## Matching a wanted effective electron mass among crystals of two elements

To find which of 13 crystals of two elements reaches an effective electron mass of 0.98 mₑ, to within 0.02 mₑ, the candidates go through LDA calculations in ABINIT one at a time. The table shows the minimum direct gap for every candidate, taken from earlier calculations.

```
candidate          minimum direct gap (eV)
BaF2 (fluorite)                      6.856
BaCl2 (fluorite)                     5.318
AlP (zinc blende)                    3.246
CdF2 (fluorite)                      3.404
SiS2 (CdI2 type)                     1.859
LiF (rock salt)                      9.753
BN (P6_3/mmc)                        3.477
PbTe (rock salt)                     0.576
BN (P-6m2)                           4.361
SnO2 (P6_3mc)                        1.659
GaP (zinc blende)                    1.894
GaS (P-6m2)                          1.623
CaS (rock salt)                      2.842
```

Among crystals of two elements, a larger minimum direct gap has mostly gone with a larger effective electron mass in earlier results, and the search uses this to pick candidates.

Calculated first, BN (P-6m2) yields an effective electron mass of 0.83 mₑ.

The value is below the target, so the next choice is BaCl2, with a larger minimum direct gap of 5.318 eV, and it gives 0.84 mₑ.

The value falls short, which calls for a larger minimum direct gap. Next comes BaF2, with 6.856 eV, and it yields 0.48 mₑ.

Here the rule of thumb fails: BaF2 takes the result away from the target. Clearly the minimum direct gap is not the whole story, and the search goes on. Since the result is too low, the search turns to LiF, whose minimum direct gap is larger at 9.753 eV. Its result is 0.98 mₑ.

The value lies within the tolerance, which makes this crystal the answer to the search.